At what biaxial strain in the (010) plane does the density of Cu5AuSn6 (C2/m) reach 8.431 g/cm³, within 0.020 g/cm³? Calculations with PET-OMat-S in UPET were used to find out. Calculations are available only at the following settings: -3, -1.5, 0, +1.5 and +3 %.

The search begins at 0 %, which gives 8.389 g/cm³. The value so far is too low. Since stretching a crystal usually lowers its density, the next setting to try is −3 %, which gives 8.611 g/cm³.

Since the runs at −3 % and 0 % bracket the target, we tried −1.5 %, which lies between them, and obtained 8.498 g/cm³. Neither −1.5 % nor 0 % gives a result within the tolerance, although these two neighbours enclose the target of 8.431 g/cm³. A straight line between their results reaches the target near −0.6 %. The best available setting is 0 %, which gives 8.389 g/cm³.